## Choice of biaxial strain in the (100) plane for a target density of Cd3Hg2Te5 (R3m)

Target: a density of 6.344 g/cm³ for Cd3Hg2Te5 (R3m), within 0.010 g/cm³. The biaxial strain in the (100) plane is varied, and each run is calculated with PBE in CP2K. Calculations are available only at -2, -1, 0, +1 and +2 %.

At -1 %, the first run yields 6.276 g/cm³. Because stretching a crystal usually lowers its density, a value that is too low points to the next setting, -2 %. It gives 6.349 g/cm³. This lies within the tolerance, and the search is complete.